The target is a band gap of 2.9 eV with a tolerance of 0.1 eV, among 9 crystals that contain scandium. Calculations use LDA in VASP 6.6.1, one candidate at a time. The geometries come from a prior relaxation with PBE.

The following table gives the mean atomic mass, already known, for each candidate.

| candidate | structure | mean atomic mass (u) |
|---|---|---|
| Sc2ZrSiO7 | Cmc2_1 | 29 |
| ScAlGa2As4 | Pm | 64 |
| YScAlN3 | C2/m | 34 |
| YScSi2O7 | C2 | 27 |
| Sc2ZrHfO7 | Cmc2_1 | 43 |
| ScMn6Sn6 | P6/mmm | 84 |
| Sc3CoC4 | Immm | 30 |
| ScGe | Cmcm | 59 |
| ScZn4InO7 | P6_3/mmc | 41 |

Earlier calculations on crystals that contain scandium show mean atomic masses and band gaps mostly moving in opposite directions: a higher mean atomic mass tends to come with a smaller band gap. The search relies on this.

The first candidate is ScMn6Sn6, with a band gap of 0.0 eV. The value is too low. Moving to a lower mean atomic mass, we take Sc2ZrHfO7, whose mean atomic mass is 43 u, and obtain 2.9 eV. This crystal is the match, and the search concludes.